Our question: at what pressure does the lattice parameter c of Gd2GaAu2P (P-6m2) reach 7.62 Å, within 0.03 Å? We answer it with PET-OMat-S calculations in UPET. Runs are possible at 0, 2, 4, 6 and 8 GPa, and at no other setting.

Our starting point is 0 GPa. There the value is 7.78 Å. We are too high at the moment. Recall that pressure usually shortens the lattice parameters. This points us to 2 GPa, which gives 7.63 Å. That is within the tolerance, so the search ends.